We are given 10 crystals that contain aluminium and need one with a band gap of 4.086 eV, to within 0.100 eV. Candidates are calculated one by one using HSE06 in VASP. Structural relaxation was not part of these runs: it had been done before with r2SCAN.

The mean atomic mass of each candidate is already known and listed below.

| candidate | mean atomic mass (u) |
|---|---|
| AlAgSe2 (R3m) | 73 |
| Al5SbAs3P (R3m) | 51 |
| AlIn3As2P2 (P1) | 73 |
| Al2SnPbO6 (P4/mmm) | 48 |
| TaAlSn2O6 (Fm-3m) | 54 |
| Al3GaIn2Sb2As4 (C2) | 77 |
| Al3Pd5 (Cmmm) | 77 |
| AlIn5As4N2 (Pmm2) | 77 |
| ScAl2GaSe6 (R3) | 64 |
| AlGaBN3 (P3m1) | 25 |

Among crystals that contain aluminium, earlier results show that the band gap is mostly smaller where the mean atomic mass is higher. This rule guides the search. Starting with Al2SnPbO6, the calculation gives a band gap of 0.000 eV. To bring the value up, the next candidate has a lower mean atomic mass: AlGaBN3 (25 u). It returns 4.130 eV. Since this crystal meets the target, the search is complete after two runs.